# Screening crystals of the Cu3Au type that contain lead by shear modulus

We look for a crystal among 8 crystals of the Cu3Au type that contain lead whose shear modulus is 16.4 GPa, within 0.4 GPa. The shear modulus is calculated with MACE-MPA-0, using MACE, for one candidate after the other. Earlier calculations give the mean nearest-neighbour distance for every candidate, as shown in the following table.

```
candidate  mean nearest-neighbour distance (Å)
La3Pb                                   3.5889
NaPb3                                   3.4811
CaPb3                                   3.5008
YPb3                                    3.4539
MgPb3                                   3.4611
AgPb3                                   3.4214
LaPb3                                   3.5057
SrPb3                                   3.5678
```

In earlier results for crystals of the Cu3Au type that contain lead, the mean nearest-neighbour distance and the shear modulus mostly rise together, so a larger mean nearest-neighbour distance points to a higher shear modulus. This guides the choice. First, we calculate NaPb3. The result is 12.1 GPa. The value lies below the target. We therefore choose a crystal with a larger mean nearest-neighbour distance, namely SrPb3 (3.5678 Å), which gives 16.3 GPa. This crystal is the one we were looking for, so the search ends after two runs.